A maximum zone-centre phonon frequency without LO shift of 787.14 cm⁻¹, within 0.90 cm⁻¹, was sought for Hf2GeN4 (I-42d) by varying the strain along [001] under uniaxial stress. All runs were performed with PBEsol in the unnamed plane-wave code. Results can be obtained at -2.4, -1.2, 0, +1.2 and +2.4 %, and at no other settings.

The search was begun at 0 %, where 776.95 cm⁻¹ was obtained. As the value was too low and the direction of change was not yet known, a second run was made at +2.4 %. It gave 769.00 cm⁻¹. A straight line through the last two runs reaches the target at about −3.1 %. The nearest available setting, −2.4 %, gave 786.77 cm⁻¹. The target of 787.14 cm⁻¹ was thus met within the tolerance, and no further runs were made.